# Screening crystals of space group P3m1 that contain fluorine for a target formation energy

Problem: which of 10 crystals of space group P3m1 that contain fluorine has a formation energy of -0.9793 eV/atom, to within 0.1000 eV/atom? We calculate the formation energy with PBEsol in Quantum ESPRESSO, one candidate at a time.

Previous calculations have already given the mean nearest-neighbour distance of all candidates, summarised below.

| candidate | mean nearest-neighbour distance (Å) |
|---|---|
| MgHgNF | 2.00 |
| CsKHfF6 | 2.19 |
| MgCdNF | 2.05 |
| CsRbTiF6 | 2.14 |
| CsRbSnF6 | 2.22 |
| MgCuNF | 1.87 |
| MgZnNF | 1.94 |
| BaSrPbF6 | 2.52 |
| CsKSnF6 | 2.19 |
| LaYCF | 2.52 |

For crystals of space group P3m1 that contain fluorine, earlier results suggest a simple rule: a larger mean nearest-neighbour distance usually means a lower formation energy. We let this rule steer the search.

The first candidate is CsRbSnF6, and its formation energy comes out as -2.7700 eV/atom. The result is below target, so MgCuNF, with a smaller mean nearest-neighbour distance of 1.87 Å, is next. It gives -0.6641 eV/atom. Fitting a straight line to the last two results points to a mean nearest-neighbour distance of about 1.92 Å. The nearest candidate left is MgZnNF with 1.94 Å, and we find -1.0583 eV/atom. This crystal matches the target of -0.9793 eV/atom, and the search ends after three runs.